This section determines the pressure at which Al3Pt2 (P-3m1) has a mean nearest-neighbour distance of 2.47 Å, to within 0.01 Å, using PBEsol calculations in VASP. I could run the calculations only at the following settings: 0, 5, 10 and 20 GPa.

The starting point was 0 GPa, where the value came out as 2.51 Å.

The last result was too high, and because pressure usually brings the atoms closer together, the following run used 10 GPa. It returned 2.47 Å.

The result meets the target of 2.47 Å within the tolerance, which ended the search after two runs.